Share of Ti replaced by Ga and the lattice parameter a of TiO2 (Pbcn)

The aim of this series of runs is to find the share of Ti replaced by Ga at which the lattice parameter a of TiO2 (Pbcn) reaches 4.5304 Å, within 0.0020 Å. Each run is an r2SCAN calculation in the unnamed code. Because runs are possible only at 0, 6.25, 12.5 and 25 %, any setting outside this list lies beyond what the data set can address.

At 0 %, the starting point, the calculation yields 4.5457 Å.

The search began at one end of the settings, where the result turned out too high. Only one direction was left open after that, and the following run, at 12.5 %, gave 4.5316 Å.

With this the search was complete, since the result is within the tolerance.